How I found the biaxial strain in the (0001) plane for a chosen mean nearest-neighbour distance in W3MoSe8 (P-6m2)

At what biaxial strain in the (0001) plane does W3MoSe8 (P-6m2) reach a mean nearest-neighbour distance of 2.523 Å, within 0.001 Å? I worked it out with MACE-MPA-0+D3(BJ) calculations in MACE 0.3.16. The only settings I can do runs at are -3, -2, -1 and 0 %.

My first run was at 0 %, which gives 2.538 Å. So far the value is too high. We know that stretching a crystal usually moves its atoms apart, so the next setting I tried was -2 %. It gave 2.527 Å. Fitting a straight line to the last two points puts the target near -2.7 %, so I ran the closest available setting, -3 %, and got 2.523 Å. That falls inside the tolerance, and the search took three runs in total.